Using HSE06 in the unnamed plane-wave code, the volume per atom was computed candidate by candidate to find, among 10 crystals of space group P-3m1, one at 23.718 Å³ within 0.700 Å³. For all candidates, the mean atomic mass was available beforehand and is listed below.

```
candidate	mean atomic mass (u)
Zr3C2	59.5
Ta3C2	113.4
Ba3Zr2HfO9	61.1
Hf2CN4	60.7
Y2O3	45.2
MgPb2S3	89.1
La2Se3	102.9
Y3Sb2S	90.4
Sc3Sb2S	68.4
La3Sb2S	115.4
```

Previous results on crystals of space group P-3m1 showed the mean atomic mass and the volume per atom mostly rising together, those with a higher mean atomic mass having a larger volume per atom. This guided the search.

1. The first candidate was Zr3C2, with a calculated volume per atom of 15.543 Å³.
2. The result fell short of the target, so a candidate with a higher mean atomic mass was calculated next. For MgPb2S3, with 89.1 u, the result was 23.495 Å³.

This value fell within the tolerance, so the crystal was accepted and the search was concluded.